**Target minimum direct gap: a search among crystals of space group P3m1 that contain nitrogen**

The aim is to find, among 9 crystals of space group P3m1 that contain nitrogen, one with a minimum direct gap of 0.683 eV within 0.070 eV. Candidates are calculated one by one using PBEsol in SIESTA. All structures were first relaxed with PBE and then used unchanged in the calculations.

Each candidate's mean atomic mass has already been determined and is shown in the following table.

```
candidate    mean atomic mass (u)
Al3Ga2In3N8                  42.3
Ga5InN6                      45.6
YAl2InN4                     39.2
ScGa5N6                      39.8
Al3BN4                       18.5
AlInBN3                      32.4
Y2Al5BN8                     27.2
ScGaN2                       35.7
YGa5N6                       43.5
```

Earlier results for crystals of space group P3m1 that contain nitrogen show that those with a higher mean atomic mass mostly have a smaller minimum direct gap, and this guides the choice of the next candidate.

The search starts with Y2Al5BN8. Its minimum direct gap comes out at 2.293 eV. Too high. The next choice is ScGa5N6, whose mean atomic mass of 39.8 u is higher, and it yields 1.883 eV. The result lies above the target. We therefore move to a higher mean atomic mass and try YGa5N6 (43.5 u), which gives 1.519 eV. Since the value is too high, Ga5InN6 is tried next because of its higher mean atomic mass of 45.6 u. Its result is 0.703 eV. The value is close enough to 0.683 eV, so this is the crystal required.